A Debye temperature of 304.3 K is wanted, within 10.0 K. The candidates are 17 crystals of three elements. Each is calculated in turn, with PET-OMAD-S in UPET 0.3.1. Earlier work provides volume per atom for each candidate, as listed in the following table.

```
candidate     structure  volume per atom (Å³)
RbLiH2           P4/mmm                 18.91
Al3InN4          I4/mmm                  9.53
TaNbP2             Pmm2                 15.51
Cd5TeSe4          I-4m2                 29.30
Hf2TaC3            Immm                 11.73
Cu2TeS             P3m1                 20.19
Cu2AgAu          P4/mmm                 14.08
AlNiCu             Imm2                 11.71
Pd4SeS7              R3                 17.11
MgCuSb     half-Heusler                 19.48
Hg5Se4S           I-4m2                 28.10
SrMoO4           I4_1/a                 14.36
PdPtSi2          Pmn2_1                 14.70
YTlTe2             R-3m                 32.89
Zr3AlN             Cmcm                 17.07
SiGeSn2            C2/m                 27.56
KInBr2            P-3m1                 34.96
```

For crystals of three elements, earlier results indicate that a larger volume per atom mostly goes with a lower Debye temperature. The candidates are chosen with this in mind.

The search begins with Hf2TaC3. It gives 517.7 K. This is too high. So a crystal with a larger volume per atom is taken next: Cu2TeS, with 20.19 Å³. It gives 165.6 K. The last two results are joined by a straight line. It meets the target near a volume per atom of 16.86 Å³. So Zr3AlN is taken, at 17.07 Å³, and gives 451.3 K. A linear estimate points to a volume per atom of about 18.68 Å³. Among the remaining crystals, RbLiH2 is closest (18.91 Å³). For it, 298.7 K is found. This crystal is accordingly the one looked for, and no further crystals are examined.